Aim: to find the pressure at which the density of In3Ag5O4 (C2/m) reaches 7.715 g/cm³, within 0.050 g/cm³. Method: PBEsol calculations in the unnamed code. The protocol allows calculations at 0, 3, 6 and 12 GPa and at no intermediate or further settings.

The first run is made at 0 GPa and gives 7.117 g/cm³.

At this stage the result is too low, and pressure raises the density. Setting 6 GPa is therefore run next. It gives 7.711 g/cm³. This meets the target of 7.715 g/cm³ within the tolerance, and the search stops here.